I looked for a crystal among 12 crystals that contain arsenic whose volume per atom is 21.07 Å³ to within 0.40 Å³, computing one at a time with SevenNet-l3i5+D3(BJ) in SevenNet.

The table gives the mean atomic mass, known beforehand for all candidates.

| candidate | mean atomic mass (u) |
|---|---|
| HgAs2O6 (P-31m) | 50 |
| BaAgAs (P6_3/mmc) | 107 |
| Al3In2As5 (C2) | 69 |
| As2Te3 (C2/m) | 107 |
| In5As3P2 (R3m) | 86 |
| Al5GaIn2Sb4As4 (P1) | 76 |
| As2S3 (C2/m) | 49 |
| AlGaSbAs (R3m) | 73 |
| BiSb2AsTe4S2 (Cm) | 110 |
| Ca4BiAsO (Cmcm) | 66 |
| GePbAs2 (R3m) | 107 |
| BaCd2As2 (P-3m1) | 102 |

Earlier results for crystals that contain arsenic show that a higher mean atomic mass mostly goes with a larger volume per atom, which guides the choice here.

First candidate BiSb2AsTe4S2, result 29.01 Å³. Since the value is too high, the next candidate is Al5GaIn2Sb4As4, whose mean atomic mass is lower (76 u). Result: 27.49 Å³. Too high. A lower mean atomic mass should help, so HgAs2O6 (50 u) comes next and yields 11.79 Å³. A linear estimate from the last two points gives a mean atomic mass of about 65 u. Ca4BiAsO (66 u) is nearest and gives 24.31 Å³. The search stops here with no candidate found. Both the data so far and the guiding rule point to a mean atomic mass between 50 u and 66 u. No untried crystal has one in that range. The closest after four runs was the value for Ca4BiAsO, 24.31 Å³.